# How to tune the density of Sr2ZrNbO6 (P4/mmm) through the pressure

We look for the pressure at which Sr2ZrNbO6 (P4/mmm) has a density of 5.61 g/cm³. A result within 0.02 g/cm³ of this counts as a match. All runs use PBE in VASP 6.6.1. Before we look for an answer, keep in mind that calculations can only be run at a fixed set of settings, namely 0, 4, 8 and 16 GPa.

The first run, at 0 GPa, gives 5.41 g/cm³.

The value so far is too low. We know that pressure raises the density, so the next setting should lie on the side this points to. We try 8 GPa, which gives 5.66 g/cm³.

The results at 0 GPa and 8 GPa lie on either side of the target. A setting between them, 4 GPa, is the natural next choice. It gives 5.54 g/cm³.

Here no available setting gives the target. The neighbouring settings 4 GPa and 8 GPa give results on either side of 5.61 g/cm³, yet both fall outside the tolerance. The nearest result comes from 8 GPa, which gives 5.66 g/cm³. If we draw a straight line between the two results, it meets the target at about 6.3 GPa.